Which of 9 films that contain calcium had a surface energy of 0.816 J/m², within 0.020 J/m²? The surface energy was calculated for one candidate at a time with MACE-MPA-0 in MACE.

For each candidate, the mean nearest-neighbour distance was known from previous calculations. These values are collected in the following table.

| candidate | crystal structure | film | mean nearest-neighbour distance (Å) |
|---|---|---|---|
| SrCaSn(010) | Pnma | 5.1 Å | 3.224 |
| CaMg(100) | Cmmm | 5.9 Å | 3.296 |
| CaFe2P2(101) | I4/mmm | 3.6 Å | 2.368 |
| CaMg2Bi2(0001) | P-3m1 | 7.6 Å | 2.917 |
| CaCo2As2(101) | I4/mmm | 3.7 Å | 2.442 |
| CaSi(001) | Cmcm | 9.7 Å | 2.733 |
| CaFe2As2(101) | I4/mmm | 11.2 Å | 2.452 |
| CaAlCuSb2(11-20) | P3m1 | 4.4 Å | 2.687 |
| Ca4SbPO(100) | I4mm | 6.8 Å | 2.551 |

Earlier results for films that contain calcium showed that those with a larger mean nearest-neighbour distance mostly had a lower surface energy, and this guided the choice.

The search began with CaFe2P2(101), which gave 1.634 J/m². The value was too high, pointing to a larger mean nearest-neighbour distance. The next candidate, CaMg2Bi2(0001) with 2.917 Å, gave 0.466 J/m². A straight line through the last two results put the target at a mean nearest-neighbour distance of about 2.752 Å. Of the remaining candidates, CaSi(001) came nearest, with 2.733 Å, and it gave 0.841 J/m². The search ended without a match. Judging by the results so far and the rule that had guided the search, the crystal we wanted should have had a mean nearest-neighbour distance between 2.733 Å and 2.917 Å, yet none of the untried candidates fell in that range. The closest result, after three runs, was that of CaSi(001), at 0.841 J/m².